# Screening crystals that contain antimony for a prescribed maximum zone-centre phonon frequency without LO shift

The question to be answered is which of 14 crystals that contain antimony has a maximum zone-centre phonon frequency without LO shift of 1102.5 cm⁻¹, within 10.0 cm⁻¹. The maximum zone-centre phonon frequency without LO shift is calculated for one candidate at a time with PET-OMat-S in UPET 0.3.1.

The mean nearest-neighbour distance of each candidate is known from earlier calculations and is listed in the table below.

```
candidate           mean nearest-neighbour distance (Å)
In4SbP2N (P-4m2)                                 2.4934
BiSb3Te4Se2 (Cm)                                 2.9759
FeSb2 (Pnnm)                                     2.5669
LiCu2Sb2 (I4/mmm)                                2.7495
Ga5In2Sb5As2 (Cm)                                2.6282
Si2GeSb4 (P2_1/m)                                2.6678
AlGaInSb3 (P3m1)                                 2.7367
Al2B2SbN3 (Cm)                                   1.6967
Nb4Bi2SbAs (Pc)                                  2.7284
La2CuIrSb4 (P-4m2)                               2.9575
Al8SbAs2P5 (R3m)                                 2.4129
Rb6SbPTe8 (Amm2)                                 3.0055
AlIn6Sb5As2 (R3m)                                2.7435
In3SbP2 (P3m1)                                   2.6417
```

For crystals that contain antimony, earlier results indicate that the maximum zone-centre phonon frequency without LO shift is mostly lower where the mean nearest-neighbour distance is larger. This trend is used in choosing the next candidate. The search is begun with BiSb3Te4Se2, for which 173.1 cm⁻¹ is obtained. The value lies below the target. A candidate with a smaller mean nearest-neighbour distance is therefore needed, and Al2B2SbN3, with 1.6967 Å, is calculated, giving 1103.0 cm⁻¹. The search is concluded here, as this crystal gives the required value.